Which of 8 crystals of four elements has a Debye temperature of 298.3 K, within 4.0 K, is determined with Stillinger-Weber in LAMMPS, the Debye temperature being calculated for one candidate at a time.

Values of the mean nearest-neighbour distance, obtained in earlier calculations, are given for each candidate in the following table.

```
candidate    structure  mean nearest-neighbour distance (Å)
Zn3Cd3Te5S        P3m1                               2.6322
Zn2Cd2Te3Se       Fmm2                               2.5906
CdHgSeS           P3m1                               2.5591
Cd8Te4Se3S        P3m1                               2.6407
Zn6TeSe3S2        P3m1                               2.4305
Cd6Te4SeS           Cm                               2.6708
Zn2Cd9HgS12         Cm                               2.4603
Zn4TeSe2S           Cm                               2.4337
```

Among crystals of four elements, a lower Debye temperature is mostly seen where the mean nearest-neighbour distance is larger, according to earlier results. This guides the selection.

As the first candidate, CdHgSeS is calculated, and its Debye temperature comes out as 230.2 K.

Too low a value is obtained, so the search moves to a smaller mean nearest-neighbour distance. For Zn6TeSe3S2, with 2.4305 Å, the result is 306.6 K.

With a straight line through the last two results, the target is placed at a mean nearest-neighbour distance of about 2.4445 Å. Of the candidates left, Zn4TeSe2S is nearest, at 2.4337 Å, and the result is 297.7 K.

The crystal sought is thus found after three runs.